The search covers 13 films that contain tungsten, looking for one with a surface energy of 2.50 J/m², within 0.08 J/m². Each candidate is calculated separately with PET-OMAD-S in UPET 0.3.1.

The following table lists the mean nearest-neighbour distance of the candidates, known from earlier calculations.

| candidate | crystal structure | film | mean nearest-neighbour distance (Å) |
|---|---|---|---|
| CuW(110) | P4/mmm | 3.7 Å | 2.47 |
| NbWMoSi6(100) | Fmm2 | 6.8 Å | 2.56 |
| TaWMo2(110) | Heusler | 4.5 Å | 2.57 |
| Ta2W(010) | Fmmm | 6.9 Å | 2.73 |
| WO3(100) | P4/ncc | 8.0 Å | 1.78 |
| WP2(010) | Cmc2_1 | 5.6 Å | 2.29 |
| Rh3W(0001) | P6_3/mmc | 6.6 Å | 2.60 |
| Ta2W2Mo3(110) | C2/m | 8.7 Å | 2.63 |
| Ta4WC5(100) | I4/m | 3.5 Å | 2.08 |
| NbW(100) | Cmmm | 6.5 Å | 2.66 |
| TiWSi2(010) | P-6m2 | 4.5 Å | 2.51 |
| TaW(010) | Cmmm | 4.6 Å | 2.66 |
| WSiGe(010) | Cmmm | 15.9 Å | 2.59 |

A pattern from earlier results for films that contain tungsten helps here: those whose mean nearest-neighbour distance is larger mostly have a surface energy that is higher. The search starts with CuW(110), whose surface energy turns out to be 2.37 J/m². That is too low, so the next candidate should have a larger mean nearest-neighbour distance: TiWSi2(010), at 2.51 Å. It gives 2.22 J/m². Here the rule of thumb fails: TiWSi2(010) takes the result away from the target. Clearly the mean nearest-neighbour distance is not the whole story, and the search goes on. Since the result is too low, the search turns to Rh3W(0001), whose mean nearest-neighbour distance is larger at 2.60 Å. Its result is 2.50 J/m². That matches the target of 2.50 J/m² within the tolerance, so the search ends with this crystal.